To locate the pressure that brings the volume per atom of Ba3ZnP2O (P4/mmm) to 30.9 Å³ (tolerance 0.1 Å³), we carried out a series of PBEsol calculations with CP2K. Calculations are available only at the following settings: 0, 1.5, 3 and 4.5 GPa.

At 4.5 GPa, the calculation gives 28.1 Å³. Because pressure lowers the volume per atom, a value that is too low indicates on which side the target lies. The next run was therefore made at 1.5 GPa and yielded 29.8 Å³.

A linear estimate from the last two results places the target near −0.4 GPa. At the closest available setting, 0 GPa, we obtain 30.9 Å³. This lies within the tolerance of the target value, and the search therefore stops here.

The following table gathers the runs described above, arranged in the order in which they were made.

```
pressure (GPa)  volume per atom (Å³)
4.5                             28.1
1.5                             29.8
0                               30.9
```